The task is to find, among 10 crystals of space group P3m1 that contain nitrogen, one with a formation energy of -0.71 eV/atom, within 0.04 eV/atom. Candidates are calculated one after another with PBEsol in VASP 6.6.1. For each candidate, the volume per atom is available from earlier calculations:

| candidate | volume per atom (Å³) |
|---|---|
| Al3SbN2 | 14.84 |
| HfTa2CN2 | 10.97 |
| Al2GaBN4 | 9.60 |
| AlB3N4 | 6.99 |
| Al3GaB2N6 | 9.13 |
| In8Sb3As4N | 28.82 |
| GaAsN2 | 14.42 |
| Al2GaIn3N6 | 13.07 |
| Al3Ga3AsN5 | 12.44 |
| Y2GaBN4 | 13.47 |

For crystals of space group P3m1 that contain nitrogen, earlier results suggest that the formation energy is mostly higher where the volume per atom is larger. We use this as a guide.

The search begins with Al2GaIn3N6, for which the formation energy is -0.52 eV/atom. Because the last result is too high, the next choice is HfTa2CN2, a crystal with a smaller volume per atom (10.97 Å³). It gives -1.19 eV/atom. We next take Al3Ga3AsN5, whose volume per atom of 12.44 Å³ is closest to the linear estimate of 12.47 Å³ from the last two results. It gives -0.72 eV/atom. This crystal therefore meets the target of -0.71 eV/atom, and the search is complete.